This search covered 10 crystals of space group P3m1 and sought a maximum zone-centre phonon frequency without LO shift of 449.1 cm⁻¹, within 20.0 cm⁻¹. Each candidate was calculated individually with MACE-MPA-0+D3(BJ) using MACE 0.3.16.

Prior calculations supplied the bulk modulus for the candidates, which is tabulated as follows.

```
candidate   bulk modulus (GPa)
GaTlS2                      28
Hf3PtSe5S3                  44
Ga2BiN3                    133
LaInTe3                     33
MgZn2Se3                    59
Al4SbAs2P                   84
YAlN2                      141
Hg3SeS2                     51
ZnHg2Te2S                   41
Sn5Se2S8                    38
```

Previous results on crystals of space group P3m1 showed the bulk modulus and the maximum zone-centre phonon frequency without LO shift mostly rising together, those with a higher bulk modulus having a higher maximum zone-centre phonon frequency without LO shift. This guided the search. The calculation for GaTlS2, the first candidate, yielded 311.1 cm⁻¹. Since the value fell short of the target, the next candidate was chosen with a higher bulk modulus. The calculation for MgZn2Se3 (59 GPa) yielded 318.7 cm⁻¹. The value lay below the target, and the search moved to a higher bulk modulus. The candidate Al4SbAs2P, with a bulk modulus of 84 GPa, gave 439.2 cm⁻¹. This crystal was therefore identified as the one sought, and the search ended after three runs.